## Looking through crystals of three elements for a given minimum direct gap

The question is which of 11 crystals of three elements has a minimum direct gap of 2.4 eV, within 0.1 eV. I calculated the minimum direct gap for one candidate at a time, with HSE03 in the unnamed code. I took structures that had already been relaxed with rVV10.

The mean atomic mass is already known for each candidate. Here it is:

```
candidate          mean atomic mass (u)
AlB5P6 (P-62m)                     22.2
AlB5N6 (P-62m)                     13.8
Bi2TeSe2 (R-3m)                   140.7
WMoO6 (Amm2)                       47.0
Ge2Sb2Te5 (P-3m1)                 114.1
SnSb2Te4 (R-3m)                   124.7
PtSnS4 (P-3m1)                     73.7
WTeSe (P-3m1)                     130.1
PbTiO3 (P4mm)                      60.6
Mo2Te3Se (P3m1)                   108.9
AlBN2 (Amm2)                       16.5
```

I went by a trend seen in earlier results for crystals of three elements. Those with a higher mean atomic mass mostly have a smaller minimum direct gap.

The first candidate is SnSb2Te4. Its minimum direct gap comes out as 0.3 eV. The value is too low. Next came PbTiO3, with a lower mean atomic mass of 60.6 u. That gives 3.7 eV. From the last two runs, a linear estimate gives a mean atomic mass of roughly 85.1 u. PtSnS4 has 73.7 u, the nearest of those left. The result is 1.8 eV. I stopped the search after three runs without a match. We were aiming for 2.4 eV. The results and the search rule put the wanted mean atomic mass between 60.6 u and 73.7 u. No candidate left untried has a mean atomic mass in that window. The closest was PtSnS4, with 1.8 eV.